**Finding the biaxial strain in the (0001) plane at which ZnO (wurtzite) reaches the wanted mean nearest-neighbour distance**

The question was what biaxial strain in the (0001) plane brings the mean nearest-neighbour distance of ZnO (wurtzite) to 1.9936 Å, give or take 0.0020 Å. I searched for the answer with PET-MAD-S 1.6 in UPET. Runs are possible only at -3, -1.5, 0, +1.5 and +3 %.

I began with -1.5 %, which gave 1.9599 Å. The last result was too low, and since stretching a crystal usually moves its atoms apart, +1.5 % was the sensible next setting. That run gave 1.9805 Å. From a linear estimate based on the last two results, the target should lie near +3.4 %. I ran the closest available setting, +3 %, and got 1.9925 Å. Close enough to the target, so I stopped here.